Target: a band gap of 1.704 eV ± 0.010 eV for NaLiB2C2 (P-6m2). Runs with HSE06@PBE in GPAW 26.7.0 vary the strain along [0001] under uniaxial stress until the target is met. These calculations use structures relaxed earlier with r2SCAN. Runs are possible only at 0, +1, +2 and +3 %.

We start at +3 % and get 1.564 eV.

The opening run takes an extreme setting. Its value comes out too low, so only the settings on one side stay in play. Next is +1 %, which gives 1.756 eV.

A straight line through the last two results puts the target at roughly +1.5 %. At +2 %, the nearest setting available, the value is 1.706 eV.

The value falls within the tolerance. No further run is needed.